## Maximum zone-centre phonon frequency without LO shift of GaInS2 (single layer) as a function of biaxial strain in its plane

At what biaxial strain in its plane does the maximum zone-centre phonon frequency without LO shift of GaInS2 (single layer) equal 316.3 cm⁻¹ to within 1.0 cm⁻¹? This is determined by PBE calculations in VASP 6.6.1. Calculations are available only at the following settings: -2, -1, 0, +1 and +2 %.

The search begins at 0 %, where the value obtained is 313.6 cm⁻¹.
The value falls short of the target, and the direction of the dependence is not yet known. A second run at −1 % gives 319.9 cm⁻¹.
None of the available settings gives a result within the tolerance of the target value. The results for −1 % and 0 %, which are neighbours, enclose 316.3 cm⁻¹. The closer one belongs to 0 % and amounts to 313.6 cm⁻¹. Linear interpolation places the target at about −0.4 %.